Target: minimum direct gap of 3.5 eV (tolerance 0.1 eV). Candidates: 12 crystals of space group C2/m that contain oxygen. Method: PBEsol, VASP, one candidate per run. Earlier calculations give the following formation energy for each candidate.

\begin{tabular}{lr}
\hline
candidate & formation energy (eV/atom) \\
\hline
LuY5Ta2O14 & -3.48 \\
HfTiGe2O8 & -2.55 \\
Ba2TaBiO6 & -2.63 \\
La4GaAgO8 & -2.74 \\
TlCu7O4 & -0.43 \\
Sc2Si2O7 & -3.27 \\
Tl2TeO3 & -0.88 \\
TaInN2O & -1.00 \\
KTlO & -1.01 \\
Bi4NClO4 & -0.85 \\
ZnPb2O3 & -1.14 \\
Tl2CuAuO2 & -0.37 \\
\hline
\end{tabular}

Earlier results for crystals of space group C2/m that contain oxygen show that those with a higher formation energy mostly have a smaller minimum direct gap. This guides the choice of candidates.

First calculated: TaInN2O, with a minimum direct gap of 0.7 eV. The result falls short of the target. The next choice, LuY5Ta2O14, has a lower formation energy of -3.48 eV/atom and gives 3.5 eV. With 3.5 eV, LuY5Ta2O14 meets the target of 3.5 eV after two runs.